Question: at what pressure does the minimum direct gap of MgCdS2 (R-3m) reach 2.28 eV, within 0.01 eV? I answered this with r2SCAN calculations in VASP 6.6.1. There are no runs outside 0, 4, 8 and 12 GPa, so intermediate settings cannot be checked.

The initial calculation at 0 GPa gives 2.13 eV. Too low at the extreme setting means the remaining settings are all on one side. The next run uses 8 GPa and returns 2.24 eV. A straight line through the last two runs hits the target at about 10.9 GPa. The nearest available setting is 12 GPa, which gives 2.28 eV. The target was 2.28 eV, and this result is within the tolerance, which ends the search.